Screening crystals of space group R-3 by density

The target is a density of 7.772 g/cm³ with a tolerance of 0.100 g/cm³, among 12 crystals of space group R-3. Calculations use PBEsol in VASP, one candidate at a time.

Known values of mean atomic mass for all candidates:

| candidate | mean atomic mass (u) |
|---|---|
| CoNiSe3 | 71 |
| La2TiFeO6 | 48 |
| La4Al3GaO12 | 45 |
| Ba2Zr2Hf3O12 | 62 |
| FeCo3S8 | 41 |
| WSnH2O6 | 40 |
| Y3Pd4 | 99 |
| Mg6WSO12 | 28 |
| NbGa10Mo | 74 |
| TiNbAl10 | 34 |
| TiHgB2O6 | 37 |
| ZnSnO3 | 46 |

Earlier calculations on crystals of space group R-3 show mean atomic masses and densities rising mostly together: a higher mean atomic mass tends to come with a higher density. The search relies on this. The first candidate is FeCo3S8, with a density of 5.216 g/cm³. The last result is below the target, so CoNiSe3 follows, whose mean atomic mass of 71 u is higher. It yields 7.196 g/cm³. A straight line through the last two results puts the target at a mean atomic mass of about 80 u. Of the remaining candidates, NbGa10Mo comes nearest (74 u) and gives 7.709 g/cm³. With this result, the crystal fits the target of 7.772 g/cm³, and no further candidates are needed. The search took three runs.